Crystals that contain strontium: selection by mean nearest-neighbour distance

Which of 12 crystals that contain strontium has a mean nearest-neighbour distance of 2.3696 Å, within 0.0400 Å? The mean nearest-neighbour distance is calculated for one candidate at a time with PBEsol in VASP.

The known mean atomic masses of the candidates are as follows.

```
candidate               mean atomic mass (u)
Sr3Hf2O7 (I4/mmm)                       61.0
Ba2SrCaTi4O12 (I4/mmm)                  39.3
SrCdCuPd (F-43m)                        92.5
SrCaCd4Sb4 (C2/m)                      106.4
Sr2SO (R-3m)                            55.8
Sr2InTlHg4 (R-3m)                      162.1
SrCd2P2 (P-3m1)                         74.9
Sr3Ru2Br2O5 (I4/mmm)                    58.7
Sr6ZrO8 (Fm-3m)                         49.7
Sr4Te3Se (Pm-3m)                       101.5
Sr2CrN3 (P-1)                           44.9
Sr2YNbO6 (P4/mmm)                       45.3
```

Earlier results for crystals that contain strontium show that those with a higher mean atomic mass mostly have a larger mean nearest-neighbour distance. This guides the choice of candidate. Starting with Sr2SO, one obtains 2.7214 Å. The result exceeds the target. The next candidate is therefore Ba2SrCaTi4O12, whose mean atomic mass is lower at 39.3 u, and it yields 2.1201 Å. A straight line through the last two results puts the target at a mean atomic mass of about 46.1 u. Of the candidates left, Sr2YNbO6 comes nearest (45.3 u), and it gives 2.1779 Å. The value lies below the target, so Sr6ZrO8, whose mean atomic mass of 49.7 u is higher, is calculated next, giving 2.3419 Å. This crystal meets the target within the tolerance and is the one sought, found after four runs.